This memo records a search for the biaxial strain in the (001) plane at which NaLiSn4As4 (P2/m) has a mean nearest-neighbour distance of 2.724 Å, within 0.002 Å, using PET-OMAD-S in UPET. Only the settings -1.6, -0.8, 0, +0.8 and +1.6 % can be run.

Run 1 at −0.8 %: 2.721 Å. Stretching a crystal usually moves its atoms apart. With the value too low, this points to +0.8 % as the next setting. Result: 2.738 Å. Between −0.8 % and +0.8 % the result crosses the target. The run at 0 % gives 2.730 Å. The results for the adjacent settings −0.8 % and 0 % enclose 2.724 Å, yet each lies outside the tolerance. The closest result belongs to −0.8 % and amounts to 2.721 Å. Joining the two results by a straight line gives an estimate of about −0.53 % for the target.